At what biaxial strain in the (010) plane does the density of Zr2TiPdSi4 (Pm) reach 5.38 g/cm³ within 0.02 g/cm³? Runs with r2SCAN in VASP 6.6.1 settle this. Calculations are available only at -2.4, -1.2, 0, +1.2 and +2.4 %, so the answer must be chosen from these settings.

At 0 %, the starting point, the result is 5.55 g/cm³. The value so far is too high. Since stretching a crystal usually lowers its density, the next run uses +1.2 %, which gives 5.47 g/cm³. A straight line through the last two runs reaches the target near +2.5 %. The nearest available setting, +2.4 %, gives 5.39 g/cm³. The target of 5.38 g/cm³ is thereby reached within the tolerance, after three runs in total.